**Finding a crystal of the desired band gap among crystals of three elements**

The question was which of 11 crystals of three elements had a band gap of 1.5 eV, within 0.1 eV. The band gap was calculated with PBE0@PBE in GPAW, one candidate at a time. The atomic positions and cells had been relaxed with PBE+D3(BJ) before the present calculations were made. The values of the mean atomic mass, known in advance for each candidate, are collected below.

```
candidate,structure,mean atomic mass (u)
Ta3SeI7,P6_3mc,137.3
ZrTe2O8,P-3m1,43.1
LiAlI4,I4_1md,90.3
Zr2HfSe6,P-31m,92.8
Ga4SeS3,P3m1,56.8
Ga4Se3S,Pm,68.5
Bi2TeSe2,R-3m,140.7
NbI2O,C2,90.7
CdSbSe3,C2/m,94.2
ZrBrN,Pmmn,61.7
ZrNCl,Pmmn,46.9
```

The selection was guided by earlier results for crystals of three elements, in which the band gap was mostly smaller where the mean atomic mass was higher. The first candidate was Ga4Se3S, whose band gap came out at 2.4 eV. As the value was above the target, CdSbSe3 was calculated next, having a higher mean atomic mass, 94.2 u. It gave 1.8 eV. The value lay above the target. The next candidate therefore had a higher mean atomic mass: Ta3SeI7, with 137.3 u, which gave 1.9 eV. For Ta3SeI7, the value moved away from the target rather than toward it. This showed that the mean atomic mass did not decide everything, and the search was continued. Since the result was too high, the search moved to Bi2TeSe2, a crystal with a higher mean atomic mass of 140.7 u. Its value was 1.5 eV. This crystal matched the target, and the search was complete after four runs.